# A crystal with a set minimum direct gap among crystals that contain silicon

Goal: find among 12 crystals that contain silicon one with a minimum direct gap of 4.9 eV within 0.2 eV. Candidates are calculated one after another using PBE+D3 in CP2K. The input structures had been relaxed with PBEsol first.

Candidates and their known mean atomic mass:

```
candidate          mean atomic mass (u)
Zn4Si2GeSnN8 (P1)                    39
Si2P2O (Cmc2_1)                      27
Si3N4 (P31c)                         20
MgSiO3 (C2/c)                        20
SiO2 (rutile)                        20
Al2SiO5 (C2/c)                       20
SiO2 (I4/mmm)                        20
MgZnSi2N4 (P2_1)                     25
Si3SnO8 (Immm)                       28
SiTeO4 (Cmmm)                        37
SiGeSn2O8 (Pmmm)                     39
SiGe3O8 (R-3)                        31
```

The search relies on earlier results for crystals that contain silicon. In these, the minimum direct gap is mostly smaller where the mean atomic mass is higher.

Si2P2O is calculated first. It gives 1.6 eV. The result is below the target. Si3N4 has a lower mean atomic mass (20 u) and is tried next. It gives 4.8 eV. This is the crystal the search was for. The search ends.